Which of these 8 crystals that contain oxygen has a Young's modulus of 138 GPa, to within 5 GPa? We find out by calculating candidates one after another with MACE-MPA-0 in MACE 0.3.16.

The formation energy for each candidate is already known from earlier calculations:

| candidate | formation energy (eV/atom) |
|---|---|
| Hf3NbO8 (C2/m) | −3.4172 |
| ZnCuSn2O6 (R3) | −1.4549 |
| Ba2SrPb3O9 (Pm) | −1.8143 |
| SnC3O8 (C2) | −1.1475 |
| LuNbO4 (P2_1) | −3.2404 |
| Y2SiGeO7 (Pm) | −3.0594 |
| NaScSn2O6 (C2/m) | −2.1544 |
| LuNbO4 (P2/c) | −3.2984 |

Among crystals that contain oxygen, those with a higher formation energy mostly have a lower Young's modulus, judging by earlier results. That shapes which candidate we try.

1. Starting with Hf3NbO8, we get a Young's modulus of 223 GPa.
2. That is too high, so we move to a crystal with a higher formation energy: NaScSn2O6, at −2.1544 eV/atom. It gives 95 GPa.
3. We fell short, so the next pick has a lower formation energy. That is Y2SiGeO7, with −3.0594 eV/atom, giving 136 GPa.

So this is the one, and the search ends here.